### Searching crystals that contain palladium for a wanted volume per atom

Among 13 crystals that contain palladium, which one reaches a volume per atom of 12.407 Å³ within 0.300 Å³? The volume per atom is calculated for a single candidate at a time, using CHGNet 0.3.0 in the chgnet package. The mean atomic mass needs no new calculation. The values for all candidates are these:

| candidate | structure | mean atomic mass (u) |
|---|---|---|
| Ca2Pd2Ge | Fdd2 | 73.13 |
| ZrHfPdPtSi2 | Pmc2_1 | 104.56 |
| Li2InPd | F-43m | 58.78 |
| PdGe | Pnma | 89.53 |
| PdC | rock salt | 59.22 |
| AuPd | R-3m | 151.69 |
| CaPd5 | P6/mmm | 95.36 |
| CuPd | CsCl type | 84.98 |
| Cd3Pd | Cu3Au type | 110.91 |
| LaPd3 | Cu3Au type | 114.54 |
| Co2NiPdO4 | P2/m | 43.37 |
| FeCoNiPd | Pmmm | 69.97 |
| GaNiCuPd | F-43m | 74.60 |

Previous results for crystals that contain palladium point to a simple trend, in which those with a higher mean atomic mass mostly also have a larger volume per atom. The choice of candidates follows this trend.

We start with LaPd3, which gives 18.938 Å³. The value is too high. PdC has a lower mean atomic mass, namely 59.22 u, so it comes next, giving 10.936 Å³. Going by a linear estimate through the last two results, the target lies at a mean atomic mass near 69.39 u. Among the remaining crystals, FeCoNiPd is closest with 69.97 u, and it gives 12.270 Å³. This is the crystal we were looking for, and the search ends here.